# Selecting from crystals that contain tin by minimum direct gap

Among 14 crystals that contain tin, we seek one with a minimum direct gap of 1.74 eV ± 0.10 eV, computing candidates in turn with vdW-DF-cx using SIESTA 5.4.2. Previously calculated mean nearest-neighbour distances of the candidates are given below.

```
candidate   structure  mean nearest-neighbour distance (Å)
SnBiSbTe4         R3m                                3.106
GeSnSe2            Cm                                2.789
GeSnO2         Cmc2_1                                2.033
ZnCdSnO4         Pmma                                2.049
Ba3ZrSn2O9     P4/mmm                                2.255
GeSnS2         Cmc2_1                                2.530
Li2WSnO6           R3                                1.955
MgSnN2          I-42d                                2.107
Sc2SnTe4        I-4m2                                2.902
GeSnSb4Te8       C2/m                                3.038
SnO              Pbcm                                2.189
Ti2SnPb3O9      P-3m1                                2.131
ZnSnO2         P2_1/m                                2.053
OsSnSe         Pmn2_1                                2.528
```

The choice is guided by earlier results for crystals that contain tin: those with a larger mean nearest-neighbour distance mostly have a smaller minimum direct gap.

The calculation begins with OsSnSe and yields 0.81 eV.

This is too low, so a crystal with a smaller mean nearest-neighbour distance follows: MgSnN2 (2.107 Å), giving 1.00 eV.

Since the value lies below the target, we turn to Li2WSnO6, whose mean nearest-neighbour distance is smaller at 1.955 Å. It gives 2.69 eV.

Linear estimation suggests a mean nearest-neighbour distance of about 2.040 Å. Among those left, GeSnO2 (2.033 Å) is closest, with a result of 1.80 eV.

This crystal meets the target of 1.74 eV, ending the search after four runs.